The aim was a density of 3.11 g/cm³ for MgF2 (rutile), with a tolerance of 0.04 g/cm³, reached by varying the pressure. All runs were done in the unnamed plane-wave code at the PBE level. Runs were available for -2, -1, 0, 3, 7, 15, 30, 50, 75 and 100 GPa, and only for these.

The first run, at 0 GPa, gave 3.03 g/cm³. It is known that pressure raises the density. With the value too low, 30 GPa was chosen next and gave 3.73 g/cm³. Taking a straight line through the previous two runs, the target lay at about 3.4 GPa. 3 GPa was the nearest setting available and gave 3.12 g/cm³. The result lay within the tolerance of the target, so no further runs were made.